## On the biaxial strain in the (001) plane required for a prescribed volume per atom of Ti3MoSi2C6 (C2)

For Ti3MoSi2C6 (C2), the biaxial strain in the (001) plane is sought at which the volume per atom comes to 11.814 Å³, with a tolerance of 0.020 Å³. The runs are PBEsol calculations performed in the unnamed code. The available runs are restricted to -2, -1, 0, +1 and +2 %, and no intermediate settings can be computed.

The initial run is made at 0 % and yields 11.980 Å³.
The current value is too high. It is known that stretching a crystal usually gives it more volume. The search therefore moves to -2 %, which yields 11.804 Å³.
With this result inside the tolerance, the search ends.
If the runs are interpolated, exactly 11.814 Å³ is reached at roughly -1.89 %.